For HfNb4C2N3 (R3m), the biaxial strain in the (0001) plane is to be found at which the mean nearest-neighbour distance equals 2.193 Å to within 0.001 Å. The question is answered by calculations with PBEsol, using VASP. No settings other than -1.6, -0.8, 0, +0.8 and +1.6 % were considered in the calculations.

The search is started at 0 %, where 2.200 Å is obtained. The next run used -0.8 %, which gave 2.193 Å. This setting was chosen on the side indicated by physics, since stretching a crystal usually moves its atoms apart and the preceding value was too high. The deviation from the target is within the tolerance. The search was therefore closed.